Calculations with PBE in Quantum ESPRESSO were used to establish the biaxial strain in its plane at which ZrHf2S6 (single layer) attained a band gap of 1.077 eV, with a tolerance of 0.010 eV. The geometries used here were taken from earlier relaxations with PBEsol. The grid of settings comprised -0.75, 0, +0.75 and +1.5 % only.

Starting at 0 %, we obtained 1.176 eV. A second run was needed to determine the direction, because the value was too high. At +0.75 % it gave 1.267 eV.

A straight line through the last two runs reached the target at about -0.82 %. The nearest available setting was -0.75 %, which gave 1.081 eV. This was within the tolerance, and the search ended.